## Finding the thickness of a hydrogen-capped film with (110) faces at which SiGe (zinc blende) reaches a target ionisation energy

To find the thickness of a hydrogen-capped film with (110) faces that brings the ionisation energy of SiGe (zinc blende) to 4.281 eV (tolerance 0.010 eV), we ran a series of LDA calculations in CP2K. All calculations were performed on structures relaxed beforehand with PBE. Within this study, runs can be made at 4, 9.9, 15.9 and 21.8 Å and at no other setting.

At 9.9 Å, the initial calculation yields 4.367 eV.

The value exceeds the target, and with a single run the direction is unknown. At 21.8 Å, a second calculation gives 4.249 eV.

Bracketed between 9.9 Å and 21.8 Å, the target was approached with a run at 15.9 Å, which gives 4.277 eV.

The result agrees with the target of 4.281 eV within the tolerance, so the search stopped here.